### Matching a target surface energy within films that contain indium

To find a surface energy of 0.29 J/m² within 0.04 J/m² among 9 films that contain indium, candidates are calculated one at a time with PBE in VASP.

Earlier calculations give the following values of mean nearest-neighbour distance for the candidates.

```
candidate            crystal structure   film  mean nearest-neighbour distance (Å)
InN(110)                   zinc blende  7.1 Å                                 2.13
Ga2In3Sb2As3(11-20)                R3m  4.4 Å                                 2.58
ScInN2(10-10)                     R-3m  3.8 Å                                 2.14
Al2In3As2P3(11-20)                 R3m  4.1 Å                                 2.44
ZrInCuBi(100)                   P4/nmm  6.3 Å                                 2.87
Ga4InP5(100)                      Imm2  7.9 Å                                 2.38
In2AuSn2(001)                     C2/m  6.4 Å                                 2.96
In2SbAs(100)                    Pmn2_1  6.8 Å                                 2.72
Ga2InSb2As(11-20)                 P3m1  6.6 Å                                 2.62
```

Earlier results for films that contain indium show that those with a larger mean nearest-neighbour distance mostly have a lower surface energy, which guides the choice.

1. For the first candidate, InN(110), the surface energy is 1.25 J/m².
2. Since the result is too high, we turn to a larger mean nearest-neighbour distance and take In2SbAs(100) (2.72 Å). It gives 0.41 J/m².
3. Linearly, the last two results point to a mean nearest-neighbour distance of about 2.80 Å. Among the remaining candidates, ZrInCuBi(100) (2.87 Å) is closest. It gives 0.84 J/m².
4. Against the rule of thumb, ZrInCuBi(100) moved the result away from the target. The mean nearest-neighbour distance is evidently not the only factor, and the search goes on. A larger mean nearest-neighbour distance should lower the result, so In2AuSn2(001) (2.96 Å) is calculated next, giving 0.28 J/m².

This result is within tolerance of the target, so this is the crystal sought.